Which of 16 crystals of space group Cm has an effective hole mass of 0.272 mₑ, within 0.010 mₑ? I calculate the effective hole mass with r2SCAN in GPAW, one candidate at a time. For the structures themselves I relied on a prior relaxation with PBE. The following table lists the minimum direct gap for every candidate, as known from earlier calculations.

| candidate | minimum direct gap (eV) |
|---|---|
| Ge6SnTe6Se | 0.52 |
| AlGaSbP | 0.85 |
| AlGaIn2N4 | 1.12 |
| AlGa7As8 | 0.76 |
| AlGa5As6 | 0.84 |
| Al8Sb3As5 | 1.13 |
| AlGaSbAs | 0.76 |
| AlGa5N6 | 2.61 |
| Al2Ga2Sb3As | 0.63 |
| Al4AsP3 | 2.07 |
| AlGa3AsP3 | 1.76 |
| Al2Ga2AsP3 | 1.66 |
| GaInN2 | 0.70 |
| Si11Ge | 1.27 |
| Ga7InAs3P5 | 1.27 |
| Ga5InP6 | 1.45 |

I choose the next candidate using a trend from earlier results: in crystals of space group Cm, a larger minimum direct gap mostly comes with a larger effective hole mass. I begin the search with AlGa5As6 and obtain an effective hole mass of 0.116 mₑ. That is too low, so I turn to a crystal with a larger minimum direct gap: Ga5InP6, whose minimum direct gap is 1.45 eV. It gives 0.273 mₑ. This crystal meets the requirement, so no further candidates need to be checked.